Finding the pressure that gives Au2S (Pn-3m) the wanted density

For Au2S (Pn-3m), which pressure gives a density of 9.9 g/cm³ within 0.1 g/cm³? Calculations with r2SCAN in GPAW 26.7.0 answer this. We can run at 0, 1, 2 and 4 GPa and at no other setting.

Run 1 at 0 GPa gives 9.5 g/cm³. It is known that pressure raises the density. The value is too low, so 1 GPa is the next setting. It gives 9.6 g/cm³.

The last two points, joined by a straight line, hit the target near 4.0 GPa. Next run: 4 GPa. Result: 9.9 g/cm³. The target was 9.9 g/cm³. This result is within the tolerance, so the search stops.